### Search over biaxial strain in the (111) plane for a chosen minimum direct gap of NaBr (rock salt)

The aim is to find the biaxial strain in the (111) plane that brings the minimum direct gap of NaBr (rock salt) to 4.004 eV, with a tolerance of 0.005 eV. Runs were done with PBE+SOC in SIESTA. The available settings are limited to -1.5, -0.75, 0, +0.75 and +1.5 %.

At +1.5 %, a value of 3.953 eV is obtained.

+0.75 % was taken next, giving 4.001 eV. This follows because the first run, made at an extreme setting, was too low, so only settings on one side were left.

The target of 4.004 eV is thus met within tolerance, and the search stops here.